Finding the biaxial strain in the (001) plane that gives PdPt2Te3 (Cmc2_1) a target strain normal to the plane

We search for the biaxial strain in the (001) plane that brings the strain normal to the plane of PdPt2Te3 (Cmc2_1) to 2.292 % within 0.200 %, using PET-OMat-S in UPET. Runs are available at -2, -1, +1 and +2 % and at no other setting.

The search begins at +1 %, which gives −0.981 %. It is known that a crystal that is stretched in a plane usually gets thinner across it. As the present result is too low, the search continues with −1 % and finds 1.103 %. A straight line through the two latest points meets the target near −2.1 %. At −2 %, the closest available setting, we obtain 2.339 %. This falls inside the tolerance, and no further run is needed.